Finding the biaxial strain in the (001) plane that gives Al2Ni2CuAg (Amm2) a chosen density

For Al2Ni2CuAg (Amm2), the density should reach 6.28 g/cm³, within 0.02 g/cm³. The biaxial strain in the (001) plane needed is found with PBEsol in VASP. The choice is limited to 0, +1.2, +2.4 and +3.6 %, since runs are possible only there.

The first result, at 0 %, is 6.38 g/cm³.
+2.4 % comes next and gives 6.16 g/cm³. It was chosen because the value so far is too high and stretching a crystal usually lowers its density.
A linear estimate from the last two runs puts the target near +1.1 %. The closest available setting is +1.2 %, which gives 6.27 g/cm³.
That is close enough to 6.28 g/cm³. The search needed three runs in all.